Target: an effective electron mass of 0.325 mₑ (within 0.009 mₑ) for ZnGa2O4 (spinel). The share of Ga replaced by Sc is varied and each setting is calculated with PBE in the unnamed code. The answer is limited to the computed settings, which are 25, 50, 75 and 100 %.

The first run, at 100 %, gives 0.426 mₑ. Because the first run, at the end of the range, gave too high a value, all remaining candidates lie on one side. The next is 75 %, with a result of 0.322 mₑ. This value is close enough to 0.325 mₑ, so no further runs are needed. Total: two runs.